Selection of a crystal by mean nearest-neighbour distance from crystals of space group P1

We sought, among 9 crystals of space group P1, a crystal with a mean nearest-neighbour distance of 2.5100 Å to within 0.0300 Å. Candidates were calculated one after another with SevenNet-0 using SevenNet 0.13.0.

For all candidates, the mean atomic mass is known in advance, as listed below.

| candidate | mean atomic mass (u) |
|---|---|
| Li2SeC2SN2 | 22.12 |
| Si2GeSn3S12 | 48.31 |
| ScAlGa2O6 | 30.74 |
| Ga2CuAgTeSe3 | 84.42 |
| Si2GeSn3Se12 | 79.59 |
| Al3GaIn2N6 | 38.70 |
| Si2GeSn3O12 | 37.61 |
| Zn4SiGeSn2N8 | 44.48 |
| Li3TaTe4O12 | 45.21 |

For crystals of space group P1, earlier results indicate that the mean nearest-neighbour distance is mostly larger where the mean atomic mass is higher. The search made use of this relation.

1. The first candidate, Si2GeSn3O12, gives a mean nearest-neighbour distance of 1.7514 Å.
2. The value lies below the target. The next candidate, Ga2CuAgTeSe3, has a higher mean atomic mass of 84.42 u and gives 2.5021 Å.

The result lies within the tolerance, and this crystal is therefore the one sought.